The lattice parameter a of Si5Sn3 (Pm) is to reach 5.7113 Å, within 0.0100 Å, by a suitable choice of share of Sn replaced by Ge. Calculations with GFN1-xTB in tblite find it. The search is restricted to 0, 33.3, 66.7 and 100 %, since no other settings can be run.

A first run at 100 % yields 5.6611 Å. Result of the first run: too low, at the end of the range. Hence the search continues on the one remaining side, with 66.7 %, which gives 5.7104 Å. This is within the tolerance, and the search stops here, after two runs.